**Matching a desired maximum zone-centre phonon frequency without LO shift within a set of crystals of two elements**

In this example we ask which of 12 crystals of two elements has a maximum zone-centre phonon frequency without LO shift of 251.07 cm⁻¹, within 10.00 cm⁻¹. The maximum zone-centre phonon frequency without LO shift is calculated for one candidate at a time, using r2SCAN in VASP. The table below lists the volume per atom of each candidate, as known from earlier calculations.

```
candidate	structure	volume per atom (Å³)
YbSi	Cmcm	22.895
TiRu	CsCl type	14.462
Cd2Pt	antifluorite	21.796
MgIn2	I4/mmm	23.832
PdSi2	fluorite	16.013
WSi2	P4/mmm	15.831
MgZr	R-3m	22.398
Mg3Bi2	P-3m1	27.757
NiAs2	Pnnm	16.243
PbF2	fluorite	17.285
RuSi	P2_13	13.047
WN	WC type	10.158
```

For crystals of two elements, earlier results suggest a simple rule: where the volume per atom is larger, the maximum zone-centre phonon frequency without LO shift is mostly lower. We let this rule guide the search.

We begin with RuSi. Its maximum zone-centre phonon frequency without LO shift comes out as 447.39 cm⁻¹. The result exceeds the target. Following the rule of thumb, we move to a larger volume per atom and calculate Cd2Pt, whose volume per atom is 21.796 Å³. The result is 136.38 cm⁻¹. A linear estimate from the last two results suggests a volume per atom of roughly 18.570 Å³. Among those left, PbF2 is the nearest, at 17.285 Å³. Its result is 249.50 cm⁻¹. Its value matches the target of 251.07 cm⁻¹ within the tolerance, so this crystal is the one we sought.